Finding a wanted minimum direct gap within crystals of four elements

Among 12 crystals of four elements, one with a minimum direct gap of 1.86 eV, within 0.10 eV, was sought. Candidates were calculated one after another with PBE in CP2K.

Values of formation energy for all candidates were available from earlier calculations and are tabulated below.

```
candidate   structure  formation energy (eV/atom)
Sr3MgPtO6        R-3c                       −2.23
In2SiGeO7          Pm                       −1.76
LaYSc2O6       P4/mmm                       −3.19
Sr2ZrTiO6        Amm2                       −3.20
MgZnAl4S8       F-43m                       −1.13
CsPbI2Cl         Pmmm                       −1.29
ScGa3In4N8         Pm                       −0.30
Sr2HfTiO6        Pmm2                       −3.27
Zr2HfSiO8        Cmm2                       −3.12
AlGaSbP           R3m                       −0.26
GeSnSeS           R3m                       −0.31
BaSrMg4P4       P-3m1                       −0.94
```

The choice of candidates followed a trend seen in earlier results for crystals of four elements: where the formation energy was higher, the minimum direct gap was mostly smaller. The first calculation, for CsPbI2Cl, returned 2.43 eV. Too high. A higher formation energy was sought, and GeSnSeS, at −0.31 eV/atom, gave 0.33 eV. From the last two points, a straight line gave about −1.02 eV/atom for the formation energy at the target. BaSrMg4P4, with −0.94 eV/atom, was nearest among those left and gave 1.82 eV. This was the crystal sought, and the search for 1.86 eV ended after three runs.